### Adjustment of biaxial strain in its plane to set the film height of Bi2Te3 (single layer)

Sought: the biaxial strain in its plane that gives Bi2Te3 (single layer) a film height of 7.652 Å ± 0.010 Å. Method: PBE. Program: GPAW. Calculations are available only at -1, 0, +1 and +2 %.

At 0 %, the calculation yields 7.569 Å.

The result lies below the target. To find out which way the value moves, a run at +2 % is made, giving 7.413 Å.

A straight line through the last two runs reaches the target at about −1.1 %. The nearest available setting is −1 %, which gives 7.647 Å.

The deviation from the target 7.652 Å is within the tolerance, so the search stops here.